## Tuning the lattice parameter a of ZnCdPbO3 (P4mm) by pressure

We ask at which pressure the lattice parameter a of ZnCdPbO3 (P4mm) reaches 4.011 Å, within 0.003 Å, and answer with r2SCAN+rVV10 calculations in VASP 6.6.1. Runs are available at 0, 1.5, 3 and 6 GPa and at no other setting.

Our first run uses 1.5 GPa and returns 4.029 Å. The value so far is too high. Since pressure usually shortens the lattice parameters, the search moves to 3 GPa, which gives 4.012 Å. That meets the target of 4.011 Å within the tolerance, and the search stops after two runs.